# Adjusting biaxial strain in the (010) plane to reach a target density in ZrTa2WC4 (Cmmm)

Calculations at the PBE level in GPAW are used here to find at which biaxial strain in the (010) plane the density of ZrTa2WC4 (Cmmm) equals 11.88 g/cm³, within 0.03 g/cm³. For now, the runs are limited to the settings 0, +1, +2 and +3 %.

The search begins at +2 %, which gives 12.09 g/cm³.

So far the result is too high. It is known that stretching a crystal usually lowers its density. Following this, the search moves to +3 % and obtains 11.90 g/cm³. The search is complete after two runs, since the value meets the tolerance.